Selection of crystals of space group Pm by band gap

Among 15 crystals of space group Pm, one is sought whose band gap equals 1.17 eV, to within 0.06 eV. Candidates are calculated one after another with HSE06@PBE, using GPAW. The atomic positions and cell shapes were taken from earlier relaxations carried out with PBE+D3(BJ). For all candidates, the mean atomic mass is available beforehand and appears in the table that follows.

```
candidate       mean atomic mass (u)
In8Se5S3                        88.1
Mg2BrCl3                        39.1
Bi3SbTe4Se2                    141.7
Sn2Se3S                         84.4
Bi4Sb4Te3Se3S6                 106.8
Al8Se5S3                        44.2
AlGaIn2Te2Se2                   92.4
Bi2SbAsS4I4                    104.2
Bi2Sb2Te5S                     133.2
Ga8Se5S3                        65.6
ZrPtP2Cl2                       69.9
ZrPtP2Br2                       84.7
Sb8Te5S7                        91.8
ZrHfSe3S                        89.8
GaIn3Se4                        91.3
```

For crystals of space group Pm, the band gap has been found in most cases to decrease as the mean atomic mass increases, which informs the selection of the next candidate.

The first candidate is ZrHfSe3S, and its band gap comes out at 1.04 eV. As the result is too low, In8Se5S3 is chosen next, its mean atomic mass of 88.1 u being lower. It produces 1.18 eV. The value lies within the tolerance of the target, and the crystal sought has been identified after two runs.